This search looks for the pressure at which the mean nearest-neighbour distance of Zr4HfO10 (R-3m) comes to 2.148 Å, within 0.002 Å, using r2SCAN in the unnamed code. We can run calculations only at 0, 5, 10, 15 and 20 GPa.

We start at 0 GPa and obtain 2.197 Å. The current result is too high, and pressure usually brings the atoms closer together. The next run therefore uses 10 GPa and yields 2.172 Å. A straight line through the last two runs reaches the target at about 19.6 GPa. The nearest available setting is 20 GPa, which gives 2.149 Å. The search ends at 20 GPa with 2.149 Å, close enough to 2.148 Å, after three runs.

The runs described above appear below in the order in which they were carried out.

| pressure (GPa) | mean nearest-neighbour distance (Å) |
|---|---|
| 0 | 2.197 |
| 10 | 2.172 |
| 20 | 2.149 |